Here we search for the share of P replaced by N that gives AlP (zinc blende) a mean nearest-neighbour distance of 2.1108 Å, with a tolerance of 0.0200 Å, by running PET-OMAD-S calculations in UPET. Runs are available at 0, 25, 50, 75 and 100 % and at no other settings.

We start at 75 % and get 1.9937 Å. The value is below the target, but a single run does not show the direction. A second run at 100 % gives 1.8962 Å. A straight line through the last two runs reaches the target at about 45 %. The nearest available setting is 50 %, which gives 2.0583 Å. A linear estimate from the last two runs points to about 34 %. The nearest setting available is 25 %, and there the result is 2.1207 Å. We are now close enough to the target of 2.1108 Å, and the search is complete after four runs.